To identify which of 12 crystals of three elements has a maximum zone-centre phonon frequency without LO shift of 124.67 cm⁻¹ within 20.00 cm⁻¹, we compute the maximum zone-centre phonon frequency without LO shift of individual candidates sequentially with PBEsol in the unnamed code. The following table gives the known mean atomic mass for all candidates.

| candidate | structure | mean atomic mass (u) |
|---|---|---|
| Ca3PbF8 | Pm-3m | 40 |
| CoCu2Ag | P-6m2 | 73 |
| CdSnTe2 | R-3m | 122 |
| In2Au2Pd | P-3m1 | 146 |
| Sr2SiO4 | I4/mmm | 38 |
| BaAsF | Cmcm | 77 |
| Ti3Al2W3 | R32 | 94 |
| PtRhMo2 | P4mm | 122 |
| Ga3In2Sb5 | I-4m2 | 105 |
| TaMoN2 | Imm2 | 76 |
| Ta2CuRu | P4mm | 132 |
| BaGa3Pt | I4mm | 108 |

Earlier results for crystals of three elements show that those with a higher mean atomic mass mostly have a lower maximum zone-centre phonon frequency without LO shift. This tendency guides the choice of candidates. We begin with BaGa3Pt, for which the maximum zone-centre phonon frequency without LO shift comes out as 185.43 cm⁻¹. This result is too high, so a crystal with a higher mean atomic mass is chosen next: CdSnTe2, with a mean atomic mass of 122 u. It gives 124.88 cm⁻¹. With this result, the desired crystal has been found after two runs in total.